**The share of Al replaced by In at which AlN (zinc blende) reaches the target band gap**

The task is to determine the share of Al replaced by In that brings the band gap of AlN (zinc blende) to 3.991 eV ± 0.200 eV, by calculations with r2SCAN+D4 in the unnamed plane-wave code. Runs can be performed at 0, 25, 50, 75 and 100 % and at no other settings.

The first run, at 50 %, gives 1.573 eV. The result lies below the target. To learn which way to move, a second run is made at 75 %. It gives 0.872 eV. The result went the wrong way, so the next setting, 25 %, lies on the other side. It gives 3.059 eV. By a linear estimate from the two most recent runs, the target lies at about 4 %. At 0 %, the nearest available setting, the result is 3.947 eV. This meets the tolerance. The search is complete.

Below, the same runs appear in tabular form, earliest first.

<table>
<tr><th>share replaced (%)</th><th>band gap (eV)</th></tr>
<tr><td>50</td><td>1.573</td></tr>
<tr><td>75</td><td>0.872</td></tr>
<tr><td>25</td><td>3.059</td></tr>
<tr><td>0</td><td>3.947</td></tr>
</table>